Search over share of O replaced by N for a target lattice parameter a in BaCuO2 (Cmcm)

We asked at which share of O replaced by N the lattice parameter a of BaCuO2 (Cmcm) reaches 4.006 Å, to within 0.004 Å, and answered this with CHGNet 0.3.0 calculations in the chgnet package. Only the settings 0, 6.25, 12.5 and 25 % are accessible in these calculations.

Starting at 25 %, we obtain 4.077 Å. Because the first run was made at an extreme setting and its value came out too high, the search can move in one direction only. With 6.25 %, the result is 4.023 Å.

The linear estimate based on the last two runs is about 0.3 %. At 0 %, the nearest setting available, the result is 4.004 Å. This value is close enough to the target of 4.006 Å, and no further runs are needed.